This section determines the share of Ta replaced by Ti that brings the mean nearest-neighbour distance of Ta3Si4Ge2 (C222) to 2.5828 Å within 0.0020 Å. The calculations use SevenNet-l3i5 in SevenNet 0.13.0. We can run the calculation only at 0, 33.3, 66.7 and 100 %.

At 100 %, the starting point, the calculation yields 2.5495 Å. An extreme setting starts the search, and its result falls short of the target. This leaves candidates on one side only. Among them, 66.7 % comes next and gives 2.5576 Å. Still short of the target after a step in the right direction, we go on to 33.3 % and obtain 2.5709 Å. A linear estimate from the last two runs places the target near 3 %. We run at 0 %, the closest available setting, and obtain 2.5829 Å. The value falls within the tolerance, which concludes the search.